The objective is to find, among 13 crystals of two elements, a crystal whose minimum direct gap is 3.15 eV within 0.20 eV. Each candidate is calculated separately with PBEsol in VASP. The crystal structures used here had previously been relaxed with r2SCAN.

The table below lists the known mean atomic mass for each candidate.

| candidate | mean atomic mass (u) |
|---|---|
| MgO (wurtzite) | 20.2 |
| FeF2 (rutile) | 31.3 |
| MgO (rock salt) | 20.2 |
| MnF2 (rutile) | 31.0 |
| NiF2 (rutile) | 32.2 |
| BiS2 (C2/m) | 91.0 |
| Ga3Fe (P4_2/mnm) | 66.3 |
| SiO2 (I4/mmm) | 20.0 |
| Ge3N4 (P31c) | 39.1 |
| SiGe (zinc blende) | 50.4 |
| HfSe2 (P2_1/c) | 112.1 |
| ZnF2 (rutile) | 34.5 |
| P3N5 (Imm2) | 20.4 |

Earlier results for crystals of two elements show that those with a higher mean atomic mass mostly have a smaller minimum direct gap. This guides the choice of the next candidate. For NiF2, the first candidate, the calculated minimum direct gap is 1.15 eV. The result lies below the target, so SiO2 is taken next because of its lower mean atomic mass of 20.0 u. It gives 5.52 eV. Using a linear estimate from the last two results, the target corresponds to a mean atomic mass of about 26.6 u. MnF2 is closest with 31.0 u, and its calculation yields 2.13 eV. Since the result falls short of the target, the next candidate should have a lower mean atomic mass. This is MgO (wurtzite) (20.2 u), which gives 3.42 eV. The linear estimate based on the last two results corresponds to a mean atomic mass of approximately 22.5 u. The next candidate is therefore P3N5, with 20.4 u, which gives 3.28 eV. This crystal matches the target of 3.15 eV within the tolerance. The search ends after five runs.